This brief looks among 14 crystals that contain magnesium for one with an elastic constant C11 of 49.81 GPa, with a tolerance of 9.00 GPa. Runs use PBE in VASP, one candidate at a time.

I start from the formation energies of the candidates, which earlier calculations provide:

\begin{tabular}{lrr}
\hline
candidate & structure & formation energy (eV/atom) \\
\hline
Mg2ZrSnO6 & P4/mmm & -2.007 \\
Mg2SnO4 & spinel & -2.262 \\
Mg3Se2S & P3m1 & -1.300 \\
Mg2HfGeO6 & R3 & -2.636 \\
MgO & zinc blende & -2.626 \\
MgSe & wurtzite & -1.260 \\
MgHgTe2 & P3m1 & -0.506 \\
MgZnCd2Te4 & I-4 & -0.558 \\
MgPb3Se4 & R-3m & -0.705 \\
Mg2CdSbCl3 & P4/mmm & -1.011 \\
MgCuSb & half-Heusler & -0.279 \\
LiMgHg & half-Heusler & -0.068 \\
Mg2Cd2TeSe3 & P3m1 & -0.844 \\
MgSiN2 & P3m1 & -0.831 \\
\hline
\end{tabular}

Among crystals that contain magnesium, a higher formation energy has mostly gone with a lower elastic constant C11 in earlier results. This guides which candidate I try next. My first run is for MgPb3Se4. The elastic constant C11 is 77.75 GPa. Above the target, so the next candidate should have a higher formation energy. MgZnCd2Te4, at -0.558 eV/atom, gives 49.09 GPa. The result is close enough to 49.81 GPa. I take this crystal as the answer.